The task in this entry is to find, among 10 crystals of four elements, one whose minimum direct gap is 3.60 eV within 0.20 eV. Each candidate is calculated separately with HSEsol in VASP. Before these calculations I relaxed the crystal structures with a different method, r2SCAN.

I list the candidates with their mean atomic mass, which is known in advance.

| candidate | structure | mean atomic mass (u) |
|---|---|---|
| Al2GaB3As6 | P3m1 | 50 |
| Rb2KScF6 | Fm-3m | 37 |
| ZnAlSbS | R3m | 62 |
| Zn3CdHgS5 | R3m | 67 |
| RbPb2AsBr2 | P-6m2 | 122 |
| LaYAl2O6 | P-3m1 | 38 |
| ZrHf2TiO8 | Cmmm | 52 |
| MgZn3Se2S2 | P3m1 | 55 |
| SrMnSbF | P4/nmm | 71 |
| KZr2BiO6 | I-42m | 53 |

Among crystals of four elements, a higher mean atomic mass has mostly gone with a smaller minimum direct gap in earlier results. I let this guide which candidate to try.

1. I start with SrMnSbF and obtain 1.63 eV.
2. Too low. I therefore pick KZr2BiO6, whose mean atomic mass is lower at 53 u, and obtain 3.50 eV.

With this result the crystal matches the target, and I stop.